Matching a wanted effective electron mass among crystals that contain lead

The task: find among 10 crystals that contain lead one whose effective electron mass is 0.66 mₑ, within 0.03 mₑ. I worked through the candidates one at a time with r2SCAN in GPAW 26.7.0.

Earlier calculations already give the band gap of each candidate, and I have collected them in the table below.

```
candidate,structure,band gap (eV)
HfPbSO2,P4/mmm,1.76
NbPb2BiO6,Amm2,1.97
TlPbI3,Cmcm,2.50
HfAg2PbO4,P-6m2,0.47
CaZr2PbO6,Pmm2,3.75
BaZr2PbO6,P4/mmm,3.81
Pb4TeSe2S,P4/mmm,0.34
PbF2,P4_12_12,4.67
TlPbI3,Pnma,2.67
CsPbI3,cubic perovskite,1.68
```

In earlier results for crystals that contain lead, a larger band gap is mostly paired with a larger effective electron mass. I used that pattern to decide which candidate to try.

The search opens with Pb4TeSe2S, whose effective electron mass turns out to be 0.15 mₑ.

Since the value is too low, I chose TlPbI3 (Pnma), with a band gap of 2.67 eV, which is larger. The result is 0.35 mₑ.

The result is below the target, so I picked PbF2, whose band gap is larger at 4.67 eV. It gives 0.68 mₑ.

So this is the crystal the search was meant to find.